Search among crystals that contain zinc for a chosen Grüneisen parameter

The target is a Grüneisen parameter of 1.650, with a tolerance of 0.050. The candidates are 13 crystals that contain zinc. The Grüneisen parameter comes from PBEsol calculations in Quantum ESPRESSO 7.5, one crystal at a time.

The table lists the Debye temperature of each candidate, taken from earlier calculations.

```
candidate     structure  elastic Debye temperature (K)
ZnBeS2              R3m                          468.9
Sr2ZnN2          I4/mmm                          350.4
Ca2ZnN2          I4/mmm                          478.5
NaZnAs           P4/nmm                          278.1
ZnHg3Te4          P-43m                          150.2
ZnAl2Se4            I-4                          279.7
MgZn3Te4          P-43m                          209.4
MgZnO2               Cm                          461.9
MgZnTe2           P-4m2                          198.0
Li4Zn4PN3         P-43m                          546.7
SrZn2N2           P-3m1                          511.8
HfZn3        Cu3Au type                          299.5
LiZnAs     half-Heusler                          387.6
```

Earlier results for crystals that contain zinc show that a higher Debye temperature mostly goes with a larger Grüneisen parameter. This guides the choice of candidates.

The search starts with Sr2ZnN2. The result is 1.228. This is too low. A crystal with a higher Debye temperature is next: ZnBeS2, with 468.9 K. It gives 0.876. ZnBeS2 did not behave as the rule of thumb expects. Its result went further from the target. So the Debye temperature alone does not decide. We were below the target. Following the rule of thumb, we tried Li4Zn4PN3, whose Debye temperature of 546.7 K is higher. The result was 1.854. Linear estimate from the last two results: Debye temperature of about 530.5 K. Nearest remaining candidate: SrZn2N2, at 511.8 K. Result: 1.624. The crystal meets the target. No further candidates are needed.